**Target volume per atom of CoNi2Cu2 (R3m): scan over biaxial strain in the (0001) plane**

Calculations with EAM in LAMMPS were run for CoNi2Cu2 (R3m) to find the biaxial strain in the (0001) plane giving a volume per atom of 11.39 Å³, within 0.01 Å³. Calculations were possible only at -0.5, 0, +0.5 and +1 %, so the search was restricted to these settings.

The first run, at +1 %, gave 11.47 Å³. The next setting followed from physics: stretching a crystal usually gives it more volume. As the value was too high, we ran 0 %, which gave 11.31 Å³.

A straight line through the last two runs reached the target at about +0.50 %. The nearest available setting was +0.5 %, which gave 11.39 Å³. That result was close enough to 11.39 Å³, so the search stopped after three runs.